At which strain along [001] under uniaxial stress does the uniaxial stress of CdS (zinc blende) reach 0.246 GPa, within 0.030 GPa? PBEsol calculations in Quantum ESPRESSO 7.5 answer this. Calculations are available only at the following settings: -1, -0.5, +0.5 and +1 %.

Starting at +0.5 %, the value comes out as 0.119 GPa.

The result is too low, and because more stretching needs more tensile stress, the next setting is +1 %. It yields 0.265 GPa. The target of 0.246 GPa is thus met within the tolerance, and the search stops here.